# The band gap of crystals that contain selenium and the search for a target value

Which of 14 crystals that contain selenium has a band gap of 3.375 eV, within 0.100 eV? We calculated the band gap with HSE06 in VASP, one candidate at a time. Before these calculations, the structures were relaxed with r2SCAN.

The mean atomic mass of each candidate is known and given in the table.

| candidate | structure | mean atomic mass (u) |
|---|---|---|
| Sc2GaInSe6 | R3 | 74.83 |
| Pb3TeSe2 | P2/m | 151.19 |
| HfSe2 | I-42d | 112.14 |
| Rb2Se | antifluorite | 83.30 |
| Ag2HgSnSe2S2 | C2 | 94.64 |
| MgSe | NiAs type | 51.64 |
| In2CuAuTe2Se2 | C2 | 112.91 |
| PdPtSe4 | Pca2_1 | 102.90 |
| Cd4Te3Se | P-43m | 113.93 |
| MgZn2Se2S | Imm2 | 57.51 |
| Mg4Se3S | P-6m2 | 45.77 |
| Cu2GeSe3 | Cc | 72.77 |
| HfPtSn2Se8 | C2/m | 103.56 |
| Zn4Te3Se | I-42m | 90.41 |

The choice of candidates followed a trend from earlier results for crystals that contain selenium. In these, the band gap mostly falls as the mean atomic mass rises. Sc2GaInSe6 was calculated first. It gives 1.667 eV. To raise the result, we chose MgSe, whose mean atomic mass is lower (51.64 u). This gives 3.356 eV. The result lies within the tolerance. This crystal is the one sought for a target of 3.375 eV, found after two runs.